We want to find the biaxial strain in the (111) plane at which CaF2 (fluorite) has a minimum direct gap of 7.184 eV, give or take 0.009 eV. To do so, we run calculations with LDA in ABINIT. The atomic positions and cell shapes come from an earlier relaxation with PBEsol, a different method from the one used for the values themselves. The calculations can only be carried out at a fixed set of settings, namely -1, 0, +1 and +2 %.

The search opens at 0 %, with a result of 7.325 eV.

That is too high, and a single run does not show which way to move, so a second run is made at +1 %. It gives 7.255 eV.

Drawing a straight line through the two most recent results points to about +2.0 %. We take the closest setting, +2 %, and get 7.184 eV.

The value now falls within the accepted range around the target, so the search is complete after three runs.